### Search over biaxial strain in the (0001) plane for a target minimum direct gap of Al2GaAs3 (P3m1)

The minimum direct gap of Al2GaAs3 (P3m1) was to be brought to 1.087 eV, within 0.040 eV, by choice of the biaxial strain in the (0001) plane. The runs used r2SCAN in GPAW. Only the settings -2.4, -1.2, 0, +1.2 and +2.4 % were available for the runs.

The search began at 0 %, which gave 1.609 eV. Too high so far. One run alone could not show the direction, and a second was made at +2.4 %, with 1.082 eV. The value lay within the tolerance, which ended the search.